The task is to find a density of 5.166 g/cm³, within 0.200 g/cm³, among 12 crystals that contain tin. Candidates are calculated one at a time using WC in ABINIT. For every candidate, the mean atomic mass is known beforehand and given below.

| candidate | mean atomic mass (u) |
|---|---|
| SiSn3 (P-4m2) | 96.05 |
| SiSn (zinc blende) | 73.40 |
| SnO2 (P3_121) | 50.24 |
| LiCdPtSn (F-43m) | 108.28 |
| LiInPtSn (F-43m) | 108.89 |
| LiAlPtSn (F-43m) | 86.93 |
| LiMgPtSn (F-43m) | 86.26 |
| SnO2 (P3_221) | 50.24 |
| GeSn (zinc blende) | 95.67 |
| SnC (zinc blende) | 65.36 |
| Si5Sn (I-4m2) | 43.19 |
| SnTe (rock salt) | 123.16 |

For crystals that contain tin, earlier results link a higher mean atomic mass to a higher density in most cases. Candidates are picked with this in mind.

The first candidate is Si5Sn, and its density comes out as 3.243 g/cm³. The value is short of the target, so we pick SnC, whose mean atomic mass is higher at 65.36 u. The calculation gives 6.787 g/cm³. Since the value is above the target, we turn to SnO2 (P3_121), with a lower mean atomic mass of 50.24 u. It returns 4.969 g/cm³. With this, the crystal that was looked for is found.